For NaLiNb2O6 (R3), the volume per atom depends on the pressure. This search finds the pressure that gives a volume per atom of 11.38 Å³, within 0.05 Å³. The calculations are done with PBE in VASP 6.6.1. Only the settings 0, 3, 6 and 12 GPa are available for runs.

Run one uses 0 GPa. It yields 11.76 Å³. The value so far is too high. Since pressure lowers the volume per atom, the next setting is taken from the side this points to. That setting is 6 GPa. It gives 11.13 Å³. The linear estimate through the two latest points is 3.6 GPa. Rounded to an available setting, this is 3 GPa. The calculation there gives 11.41 Å³. The target of 11.38 Å³ is reached within the tolerance. The search stops after three runs.